At which pressure does the volume per atom of Ga2TeSe (R3m) reach 25.59 Å³, within 0.20 Å³? This is determined by calculations with SevenNet-0+D3(BJ) in SevenNet. No settings other than 0, 2, 4 and 8 GPa were considered in the calculations.

A first run is made at 8 GPa. It gives 22.94 Å³. The next run used 4 GPa, which gave 24.50 Å³. This setting was chosen on the side indicated by physics, since pressure lowers the volume per atom and the preceding value was too low. By a linear estimate from the last two runs, the target lies at about 1.2 GPa. The run is made at the nearest available setting, 2 GPa, and gives 25.51 Å³. The deviation from the target is within the tolerance. The search was therefore closed.